The question is which of 14 films that contain ruthenium has a net spin moment per atom of 0.581 μB, within 0.050 μB. I calculated the net spin moment per atom with PBEsol in GPAW 26.7.0, one candidate at a time. The table below lists the density of states near the Fermi level of each candidate, as known from earlier calculations.

| candidate | crystal structure | film | DOS within 0.2 eV of the Fermi level (states/eV per atom) |
|---|---|---|---|
| TiRuO4(100) | Cmmm | 6.5 Å | 0.689 |
| CrRu2Si(110) | Heusler | 6.2 Å | 1.124 |
| Co3Ni2Ru(110) | Pmmm | 6.1 Å | 1.440 |
| LaMnRuSi2(100) | I-4m2 | 6.1 Å | 0.625 |
| NiCu4Ru2(001) | – | 8 Å, Ru at the surface | 1.343 |
| CoRuSi2(100) | P2_1 | 9.1 Å | 0.490 |
| FeRu2Pb(110) | Heusler | 6.6 Å | 1.202 |
| Mn2RuGe(100) | Ama2 | 6.1 Å | 1.057 |
| CoRuSiGe(110) | P4mm | 6.6 Å | 0.824 |
| Ga2Fe3Ru3(110) | – | 8 Å, Ru at the surface | 1.010 |
| Fe2Ni3Ru(110) | – | 10 Å, Ru at the surface | 1.187 |
| TiTaCoRu(110) | P4mm | 4.3 Å | 0.683 |
| CoNi2CuRu(001) | – | 12 Å, Ru at the surface | 1.276 |
| Ru3W3S2O10(100) | – | 10 Å, S at the surface | 0.380 |

Earlier results for films that contain ruthenium show that a higher density of states near the Fermi level mostly goes with a larger net spin moment per atom, so that's a useful guide for picking the next candidate. I started with Ru3W3S2O10(100), which gives 0.116 μB. The value falls short, so the search moves to a higher density of states near the Fermi level. TiRuO4(100), with 0.689 states/eV per atom, comes out at 0.002 μB. TiRuO4(100) went in the opposite direction to what the density of states near the Fermi level suggested, so the density of states near the Fermi level is only a rough guide. Since the result is below the target, I picked a crystal with a higher density of states near the Fermi level, CrRu2Si(110) with 1.124 states/eV per atom, and got 0.451 μB. Going by a straight line through the last two results, the target sits at roughly 1.250 states/eV per atom in density of states near the Fermi level. Next is CoNi2CuRu(001) (1.276 states/eV per atom), the closest match left, at 0.553 μB. It's within the tolerance, so this is the one. Total: four runs.